The search covers 12 crystals that contain aluminium. Its aim is an elastic constant C44 of 34.2 GPa, within 2.0 GPa. Each step is one calculation with PET-OMAD-S in UPET. The volume per atom of every candidate is known from earlier calculations. It is listed below.

```json
[
  {"candidate": "Al2Ga3Sb3P2 (R3m)", "volume per atom (Å³)": 24.987},
  {"candidate": "Al2AgPd (Heusler)", "volume per atom (Å³)": 14.884},
  {"candidate": "HfAl3B8 (P6/mmm)", "volume per atom (Å³)": 8.838},
  {"candidate": "AlGa2In3N6 (P3m1)", "volume per atom (Å³)": 13.266},
  {"candidate": "AlGaIn2P4 (P3m1)", "volume per atom (Å³)": 22.793},
  {"candidate": "AlIn4Sb5 (R3m)", "volume per atom (Å³)": 33.454},
  {"candidate": "TiAlPd2 (Heusler)", "volume per atom (Å³)": 14.738},
  {"candidate": "KNaAl2Ge2 (P4mm)", "volume per atom (Å³)": 23.460},
  {"candidate": "Al3Pt (P-6m2)", "volume per atom (Å³)": 15.566},
  {"candidate": "Zr2AlRh4Bi (R-3m)", "volume per atom (Å³)": 16.725},
  {"candidate": "Al2W5Mo (P-4m2)", "volume per atom (Å³)": 15.158},
  {"candidate": "Al5SbAs2P2 (I-4m2)", "volume per atom (Å³)": 22.964}
]
```

Among crystals that contain aluminium, a larger volume per atom mostly goes with a lower elastic constant C44. This rule comes from earlier results. It is used to pick the next candidate.

The search starts with AlGaIn2P4. The result is 29.3 GPa. A result that is too low calls for a smaller volume per atom. The candidate Zr2AlRh4Bi has 16.725 Å³. It yields 26.5 GPa. The calculation for Zr2AlRh4Bi did not bring the target closer. Clearly the volume per atom does not decide alone. The search continues. A result that is too low calls for a smaller volume per atom. The candidate TiAlPd2 has 14.738 Å³. It yields 68.1 GPa. The linear estimate from the last two results is a volume per atom of roughly 16.357 Å³. Al3Pt, with 15.566 Å³, is the closest of those left, and its result is 35.4 GPa. This crystal is the one that was looked for.